The question is which of 13 crystals of space group I4/mmm has an elastic constant C33 of 298.6 GPa, to within 10.0 GPa. The elastic constant C33 is calculated for one candidate at a time with SevenNet-l3i5 in SevenNet.

Earlier calculations give the following values of mean nearest-neighbour distance for the candidates.

| candidate | mean nearest-neighbour distance (Å) |
|---|---|
| Sr2Ti2P2OF2 | 2.3780 |
| Sn | 3.3291 |
| Cs2CdF4 | 2.4776 |
| K2CaF4 | 2.3287 |
| Mg4Sb2O | 2.3937 |
| Ba2Sr2P2O | 2.8232 |
| Y2ScAlN4 | 2.2464 |
| NaLi4F5 | 2.0078 |
| Zr4TaC5 | 2.3006 |
| Na4ZnTe2Cl2 | 2.7657 |
| ZnGa2Ir2 | 2.6296 |
| Cr2Ga | 2.4664 |
| Sc2InN3 | 2.2377 |

Previous results suggest that, for crystals of space group I4/mmm, the elastic constant C33 is mostly lower where the mean nearest-neighbour distance is larger. Candidates are picked with this in mind.

A first run on Na4ZnTe2Cl2 returns an elastic constant C33 of 17.6 GPa. As the result is below the target, the next candidate should have a smaller mean nearest-neighbour distance. Sc2InN3, at 2.2377 Å, comes out at 302.9 GPa. That is the one. Two runs in all.